The task was to find the biaxial strain in the (100) plane at which the mean nearest-neighbour distance of SrRuO3 (I4/mcm) reached 2.1169 Å, within 0.0020 Å. This was determined with PET-OMat-S calculations in UPET 0.3.1. Runs were restricted to -1.2, 0, +1.2 and +2.4 %.

The starting point was -1.2 %. The result was 2.0997 Å. Because stretching a crystal usually moves its atoms apart, and because the value so far was too low, the search continued with 0 %. This run gave 2.1131 Å. The result moved toward the target without reaching it. The search continued to +1.2 %, which gave 2.1224 Å. Although 2.1169 Å fell between the results for 0 % and +1.2 %, neither was within the tolerance, and these two settings were adjacent. The closest run was 0 %, which gave 2.1131 Å. By linear interpolation, the target corresponded to about +0.5 %.